Among 11 crystals of space group P2/m that contain sulfur, we want one whose lattice parameter b comes to 3.890 Å, within 0.020 Å. Calculations run one candidate at a time with r2SCAN+rVV10 in the unnamed code. The mean atomic mass of each candidate is known beforehand and is shown below.

| candidate | mean atomic mass (u) |
|---|---|
| Bi4Te4SeS | 145.7 |
| Sb2TeSeS | 96.4 |
| PtSnS4 | 73.7 |
| Sb4Te4SeS | 110.8 |
| Al2Si2TeS | 45.0 |
| ZrPdS4 | 54.3 |
| As4Te4SeS | 92.1 |
| ZrSnS4 | 56.4 |
| HfSnS4 | 70.9 |
| In4Se3S3 | 79.2 |
| Sb4Se3S3 | 82.0 |

To pick the next candidate, it helps that in earlier results for crystals of space group P2/m that contain sulfur, those with a higher mean atomic mass mostly had a larger lattice parameter b.

1. Our first calculation is for ZrSnS4 and gives 3.658 Å.
2. That is too low, so a crystal with a higher mean atomic mass is next: Sb4Se3S3, whose mean atomic mass is 82.0 u. It gives 3.957 Å.
3. A straight line through the last two results puts the target at a mean atomic mass of about 76.3 u. Of the candidates left, PtSnS4 comes nearest (73.7 u), and it gives 3.611 Å.
4. A linear estimate based on the last two results gives a mean atomic mass of roughly 80.4 u. Among those left, In4Se3S3 is closest at 79.2 u. Its result is 3.878 Å.

That matches the target of 3.890 Å, and the search ends after four runs.